Searching crystals of space group P6_3/mmc for a target maximum atomic spin moment

Which of the 10 crystals of space group P6_3/mmc reaches a maximum atomic spin moment of 3.27 μB, within 0.20 μB, follows from calculations with PBEsol in VASP, run for one candidate at a time.

The table below lists the volume per atom for each candidate, taken from earlier calculations.

```
candidate,volume per atom (Å³)
MnOsSn,15.974
KSmO2,19.590
LiSmO2,15.767
MnCoSn,14.018
Co,10.343
Zr2VN,15.492
NaSmO2,17.790
MnAlPt,14.075
MnFeSn,14.186
NiAgO2,11.096
```

For crystals of space group P6_3/mmc, earlier results link a larger volume per atom to a larger maximum atomic spin moment in most cases. The choice of the next candidate follows this trend.

Starting with LiSmO2, the search obtains 5.01 μB. The result exceeds the target. The search moves to a smaller volume per atom and takes MnAlPt (14.075 Å³), which gives 3.18 μB. With this match, the search concludes after two runs.